**Crystals that contain aluminium: identification of a crystal with a specified formation energy**

One candidate at a time, PET-OMAD-S calculations in UPET are used to find which of 8 crystals that contain aluminium reaches a formation energy of -0.250 eV/atom, to within 0.020 eV/atom.

Earlier calculations give the volume per atom of all candidates. They are collected in the following table.

| candidate | volume per atom (Å³) |
|---|---|
| AlGaIn2As4 (P3m1) | 25.48 |
| AlIn4As5 (Cm) | 27.07 |
| ScAlIn2N4 (P2/m) | 11.18 |
| Al3B3AsN5 (Amm2) | 11.39 |
| Al2GaSb3 (P3m1) | 28.93 |
| NbAlN (P4/nmm) | 13.01 |
| Al5InSb5As (Cm) | 28.79 |
| TiTa2Al8W (Imm2) | 15.49 |

Among crystals that contain aluminium, earlier results indicate that a larger volume per atom mostly goes with a higher formation energy. The choice of candidates was guided by this. The first candidate is NbAlN. Its formation energy comes out as -0.697 eV/atom. Below target, hence a candidate with a larger volume per atom: Al2GaSb3 (volume per atom 28.93 Å³) gives -0.118 eV/atom. Linear estimate: volume per atom about 25.30 Å³. The closest remaining candidate is AlGaIn2As4, at 25.48 Å³. Result: -0.257 eV/atom. This crystal is the one sought, and the search ends here.